The mean nearest-neighbour distance of Rb2Zn3GeAs4 (C222) is to be brought to 2.7241 Å, within 0.0020 Å, by adjusting the biaxial strain in the (001) plane. Each run is a PBEsol calculation in GPAW 26.7.0. Only the settings -2, -1, 0, +1 and +2 % may be used for the runs.

A first run at 0 % gives 2.7278 Å. It is known that stretching a crystal usually moves its atoms apart. With the current value too high, the appropriate next setting is therefore −2 %, giving 2.7076 Å. The results at −2 % and 0 % lie on either side of the target. A run at the intermediate setting −1 % gives 2.7176 Å. Settings −1 % and 0 %, which are neighbours, give results either side of 2.7241 Å, and neither lies within the tolerance, so no setting is found. The closest result is that of 0 %, namely 2.7278 Å. A straight-line estimate puts the target at about −0.4 %.